**WMoSi4 (C2/m): the thickness of a film with (100) faces needed for a target mean nearest-neighbour distance**

Target: a mean nearest-neighbour distance of 2.4927 Å, within 0.0030 Å, for WMoSi4 (C2/m). Setting varied: thickness of a film with (100) faces. Method: PBEsol in the unnamed plane-wave code. Calculations are available only at 3.9, 7.8, 11.7 and 15.6 Å.

The search starts at 15.6 Å, which gives 2.5584 Å. Starting from an end of the range gave a value that was too high. All remaining settings lie on one side, and 7.8 Å is next. The result is 2.5286 Å.

The direction was right, the step too small. At 3.9 Å, further along, the value is 2.4910 Å. This is within the tolerance, so the search ends.